# Screening sheets that contain selenium for a target electron affinity

This search goes through 16 sheets that contain selenium, calculating the electron affinity of each in turn with HSE06 in VASP, until one reaches 3.62 eV within 0.08 eV. Geometries come from an earlier relaxation with PBE+D3(BJ).

From earlier calculations, each candidate has a known band gap:

```
candidate                             form  band gap (eV)
ZrSn3Se8                      single layer          0.876
Sn2SeS3                           4 layers          1.504
LiHf2CuSe5                    single layer          1.159
PtSe2                 parallel, Se over Se          1.382
HfSnSe2S2                         2 layers          0.177
P2Se3                             3 layers          2.325
InSe               turned 180°, Se over Se          1.982
ZrHfSe4                           4 layers          0.888
TiSe2                         single layer          1.395
GaSe         turned 180°, Se over a hollow          2.316
Bi3SbTe3Se3                       2 layers          0.689
MgSbSe3                       single layer          1.897
MoSe2                             2 layers          1.644
Al2SeS                        single layer          2.873
WMoSe4                            2 layers          1.684
Bi2Se3                parallel, Se over Bi          1.058
```

For sheets that contain selenium, a larger band gap has mostly gone with a smaller electron affinity in earlier results. The choice is guided by that.

For P2Se3, the first candidate, the electron affinity is 3.46 eV. Below target, so the search moves to a smaller band gap: InSe at 1.982 eV gives 4.21 eV. From the last two results, a straight line points to a band gap near 2.252 eV. Running GaSe, at 2.316 eV, gives 3.57 eV. This crystal is the one sought, matching 3.62 eV. The search ends after three runs.